Tuning the lattice parameter a of Si (diamond) by share of Si replaced by Ge

This memo records a search for the share of Si replaced by Ge at which Si (diamond) reaches a lattice parameter a of 5.6260 Å, give or take 0.0100 Å. All runs use PET-MAD-S 1.6 in UPET 0.3.1. Only the following settings can be run: 0, 25, 62.5, 87.5 and 100 %.

The first run, at 62.5 %, gives 5.5837 Å.
The result lies below the target. To see which way the value moves, I made a second run at 100 %. It comes out at 5.6883 Å.
From the last two runs, a linear estimate points to about 78 %, so I chose 87.5 % as the nearest available setting. It gives 5.6499 Å.
No setting meets the target. The target of 5.6260 Å lies between the results for 62.5 % and 87.5 %, which are neighbours, but neither is within tolerance. The closest is 87.5 % with 5.6499 Å. A straight line between the two results reaches 5.6260 Å at about 78 %.